## Locating the share of In replaced by Ga at which InSb (zinc blende) reaches a set volume per atom

For InSb (zinc blende), which share of In replaced by Ga brings the volume per atom to 34.2 Å³, within 0.3 Å³? Each trial is a PBEsol calculation in GPAW. The available settings are 0, 25, 50, 75 and 100 %. There are no runs at any other setting.

The first run is at 50 % and gives 31.4 Å³. Too low, and one run alone gives no direction. At 100 % the result is 28.5 Å³. Draw a straight line through the last two points: it hits the target near 2 %. We take 0 %, the closest setting, and get 34.3 Å³. That is within the tolerance, so the search stops here.